**Selecting from crystals that contain silicon by band gap**

Among 12 crystals that contain silicon, which has a band gap of 2.48 eV, within 0.10 eV? We calculate the band gap for one candidate after another with revTPSS in VASP.

Values of formation energy for the candidates, known from earlier calculations, are given in the table.

```
candidate             formation energy (eV/atom)
Si3Ge4Sn (P-43m)                            0.07
SiGe5 (I-4m2)                               0.01
Zr2SiGeO8 (Imm2)                           -2.67
Ti2TaVSi4 (Pmmm)                           -0.52
HfSiSn2O8 (Cmmm)                           -2.32
Zr3Mo2Si3 (P6_3/mcm)                       -0.82
Mg4ZrSi2SnN8 (P1)                          -1.02
Co4Si3Ge (R3)                              -0.62
HfSiO4 (I4_1/amd)                          -3.23
SiC (zinc blende)                          -0.37
HfWSi (Ima2)                               -0.52
Zr3Ta2Si3 (P6_3/mcm)                       -0.88
```

In earlier results for crystals that contain silicon, crystals with a higher formation energy mostly have a smaller band gap. This rule, which applies to crystals that contain silicon, directs the search.

For HfSiO4, the first candidate, the calculation gives 5.47 eV.

The result exceeds the target. We therefore choose Mg4ZrSi2SnN8, whose formation energy is higher (-1.02 eV/atom), and obtain 2.49 eV.

This crystal is the one sought, and the search ends.